# Screening films with (111) faces for a target surface energy

Using MACE-MPA-0 in MACE, we calculate the surface energy of one candidate after another from 14 films with (111) faces until one comes within 0.070 J/m² of 0.697 J/m². For each candidate, the mean nearest-neighbour distance is already known from previous calculations. These values are collected below.

```
candidate	crystal structure	film	mean nearest-neighbour distance (Å)
TaIr3(111)	Cu3Au type	6.8 Å	2.719
Au(111)	fcc	4.7 Å	2.946
Mn(111)	fcc	18.2 Å	2.498
ScIn3(111)	Cu3Au type	10.3 Å	3.121
PdTe2(111)	Pa-3	11.4 Å	2.696
Pd(111)	fcc	13.4 Å	2.800
Fe(111)	fcc	3.9 Å	2.442
PtSn2(111)	fluorite	7.4 Å	2.820
Ag3Pd(111)	Cu3Au type	11.8 Å	2.866
AuPt3(111)	Cu3Au type	9.3 Å	2.799
Al3Ir(111)	Cu3Au type	6.7 Å	2.681
IrSn2(111)	fluorite	11.0 Å	2.757
Co3Au(111)	Cu3Au type	6.3 Å	2.487
AlFe3(111)	Cu3Au type	6.2 Å	2.520
```

The choice is guided by earlier results for films with (111) faces, in which those with a larger mean nearest-neighbour distance mostly have a lower surface energy.

For the first candidate, Mn(111), the surface energy comes out at 2.197 J/m². The result is above the target. We therefore move to a larger mean nearest-neighbour distance and take Ag3Pd(111) (2.866 Å), which gives 0.840 J/m². Assuming a straight line through the last two results gives an estimated mean nearest-neighbour distance of 2.905 Å. Of the candidates still open, Au(111), with 2.946 Å, is closest. It gives 0.697 J/m². This crystal is therefore the one we were looking for, and no further candidates need checking.